Target work function in films with (0001) faces

Goal: find, among 11 films with (0001) faces, a crystal whose work function is within 0.06 eV of 3.69 eV. The work function of each candidate is calculated separately with PBEsol in VASP.

For each candidate, the mean nearest-neighbour distance is known from earlier calculations:

| candidate | crystal structure | film | mean nearest-neighbour distance (Å) |
|---|---|---|---|
| Al2InNi2(0001) | – | 10 Å, In at the surface | 2.4537 |
| Al2Ag3(0001) | – | 12 Å, Al at the surface | 2.8155 |
| Ru(0001) | hcp | 17.0 Å | 2.6001 |
| NaBi3(0001) | P6_3/mmc | 11.2 Å | 3.3370 |
| TiNiO3(0001) | R-3 | 18.1 Å | 1.8903 |
| Zr3Ti2(0001) | – | 13 Å, Ti at the surface | 2.9411 |
| Ag3Au(0001) | P6_3/mmc | 11.8 Å | 2.8600 |
| CoNi2(0001) | – | 12 Å, Co at the surface | 2.4222 |
| TiOF(0001) | R-3m | 5.8 Å | 2.0827 |
| Mo2As2O(0001) | R-3m | 6.3 Å | 2.0933 |
| Mg(0001) | hcp | 10.3 Å | 3.1803 |

Among films with (0001) faces, a larger mean nearest-neighbour distance has mostly gone with a smaller work function in earlier results, and the search uses this as a guide.

We start with Al2Ag3(0001): 4.25 eV.

That is too high, so a crystal with a larger mean nearest-neighbour distance comes next: Mg(0001), with a mean nearest-neighbour distance of 3.1803 Å. It gives 3.80 eV.

A straight line through the last two results puts the target at a mean nearest-neighbour distance of about 3.2695 Å. Of the remaining crystals, NaBi3(0001) comes nearest (3.3370 Å) and gives 3.70 eV.

This crystal meets the target of 3.69 eV, and the search stops here.